Among 12 crystals of space group Im-3m, the aim was to find one with a volume per atom of 13.0 Å³, within 0.6 Å³. Each candidate was calculated separately with PBE in the unnamed code. For all candidates, the mean atomic mass was already available, as shown in the table.

| candidate | mean atomic mass (u) |
|---|---|
| SiS2 | 30.7 |
| MnIn3 | 99.8 |
| Ti4B | 40.5 |
| Na3F4 | 20.7 |
| Lu3Au | 180.5 |
| Sc4Mo | 55.2 |
| GaSe4 | 77.1 |
| Ir3O | 148.2 |
| CaB3F4 | 18.6 |
| Ta4O | 148.0 |
| SiB4 | 14.3 |
| BeH2 | 3.7 |

Earlier results for crystals of space group Im-3m showed that those with a higher mean atomic mass mostly had a larger volume per atom, and this was used to guide the choice of candidates. The first calculation was for Sc4Mo, and the result was 25.7 Å³. Because the result was too high, the search turned to a lower mean atomic mass. BeH2, with a mean atomic mass of 3.7 u, gave 12.8 Å³. This was the crystal that was being looked for, so the search ended.